For GaIn3Te4 (I-42m), the mean nearest-neighbour distance depends on the share of In replaced by Al. This search finds the share of In replaced by Al that gives a mean nearest-neighbour distance of 2.8956 Å, within 0.0030 Å. The calculations are done with AM05 in SIESTA. The available settings are limited to 0, 33.3, 66.7 and 100 %.

The first run is at 66.7 %. It gives 2.8265 Å. The result lies below the target. The direction of change is not yet known. The next run, at 0 %, gives 2.9011 Å.

The results at 0 % and 66.7 % bracket the target. The next run therefore uses 33.3 %, which lies between them. It gives 2.8858 Å. For 0 % and 33.3 %, the two results lie on opposite sides of 2.8956 Å. These settings are neighbours, so no setting in between can be tried. Neither result is within the tolerance. The closer one is 2.9011 Å, from 0 %. Linear interpolation gives an estimate of about 12 %.